For MnCdS2 (Cm), the strain along [010] under uniaxial stress is sought at which the band gap equals 1.154 eV within 0.004 eV. All runs use PBEsol in GPAW. The data cover the settings -2.4, -1.6, -0.8 and 0 % and no others.

The first run, at 0 %, gives 1.208 eV.
Too high a value at the very first setting, which lies at one end of the range, leaves settings on one side only. Of these, -1.6 % is tried next and gives 1.152 eV.
With that, the result lies within the tolerance, and the search stops after two runs.
For exactly 1.154 eV, interpolating between runs gives a setting of about -1.543 %.